The question is which of 9 crystals of the Cu3Au type has a bulk modulus of 220.35 GPa. A tolerance of 6.00 GPa is allowed. Each candidate is calculated one at a time with PET-MAD-S 1.6 in UPET 0.3.1.

The volume per atom of every candidate is known from earlier calculations. It is shown below.

| candidate | volume per atom (Å³) |
|---|---|
| CuRh3 | 13.329 |
| Al3In | 18.255 |
| Ag3Sn | 18.994 |
| LaPd3 | 18.495 |
| GaPt3 | 14.935 |
| Th3Y | 31.790 |
| InPt3 | 16.186 |
| AlPt3 | 14.800 |
| YSn3 | 25.945 |

Earlier results for crystals of the Cu3Au type show a pattern. Those with a larger volume per atom mostly have a lower bulk modulus. This guides the choice. Th3Y is calculated first. Its bulk modulus is 39.62 GPa. The result lies below the target. So we move to a smaller volume per atom. InPt3, with 16.186 Å³, gives 178.48 GPa. This is too low. So a crystal with a smaller volume per atom comes next. That is CuRh3, with a volume per atom of 13.329 Å³. It gives 217.07 GPa. The result meets 220.35 GPa. So this crystal is the answer.